# Tuning the mean nearest-neighbour distance of AlN (wurtzite) by biaxial strain in the (0001) plane

I ask at which biaxial strain in the (0001) plane the mean nearest-neighbour distance of AlN (wurtzite) reaches 1.872 Å, within 0.001 Å, and answer it with LDA calculations in GPAW. For this question I am restricted to runs at -2.4, -1.6, -0.8 and 0 %.

The first run, at 0 %, gives 1.880 Å.
I next try -1.6 %, because the current value is too high and stretching a crystal usually moves its atoms apart. The run gives 1.862 Å.
A linear estimate from the last two runs puts the target near -0.71 %. I run at -0.8 %, the closest available setting, and get 1.871 Å.
The result falls inside the tolerance, and I stop the search at this point.